Target lattice parameter b of YCo2B2 (I4/mmm) and the corresponding share of Co replaced by Fe

The task is to find the share of Co replaced by Fe at which the lattice parameter b of YCo2B2 (I4/mmm) reaches 5.026 Å, to within 0.002 Å. Calculations with MACE-MPA-0 in MACE are used to answer it. Runs are limited to 0, 25, 50, 75 and 100 %, and no intermediate settings are available.

We began at 75 %, which gives 5.067 Å.

Too high, and the direction is not yet known, so a second point was taken at 50 %, giving 5.050 Å.

The last two runs, joined by a straight line, point to about 15 %. The run at 25 %, the nearest available, gives 5.037 Å.

A straight line through the last two runs suggests 4 %. The nearest setting that can be used is 0 %, giving 5.026 Å.

The result is within tolerance of the target of 5.026 Å, and the search closes here.